## Finding the right minimum direct gap among crystals of two elements

We look for a crystal with a minimum direct gap of 1.516 eV, within 0.100 eV, among 9 crystals of two elements, calculating one candidate after another with LDA in FLEUR MaX-R8.1. Each structure had first been relaxed with PBE, a separate method from that used for the calculations themselves. What we do know beforehand is the mean atomic mass of every candidate, as follows.

| candidate | structure | mean atomic mass (u) |
|---|---|---|
| MgO | P6_3/mmc | 20 |
| ZnTe | P6_3mc | 96 |
| Si3Ge | P-4m2 | 39 |
| Al2O3 | R3m | 20 |
| WO3 | ReO3 type | 58 |
| HfS2 | Pa-3 | 81 |
| K3Sb | P6_3/mmc | 60 |
| InP | wurtzite | 73 |
| BaO2 | I4/mmm | 56 |

Among crystals of two elements, a higher mean atomic mass has usually gone together with a smaller minimum direct gap. That pattern steers the search.

We start with InP, which gives 0.272 eV.

The result falls short, pointing to a crystal with a lower mean atomic mass. We take BaO2, at 56 u, and obtain 2.099 eV.

A linear estimate from the two latest results places the target at about 61 u in mean atomic mass. K3Sb, at 60 u, is the closest remaining candidate, giving 0.279 eV.

To bring the value up, the next choice has a lower mean atomic mass: WO3, at 58 u, giving 1.556 eV.

That settles it: this is the crystal that meets the target of 1.516 eV.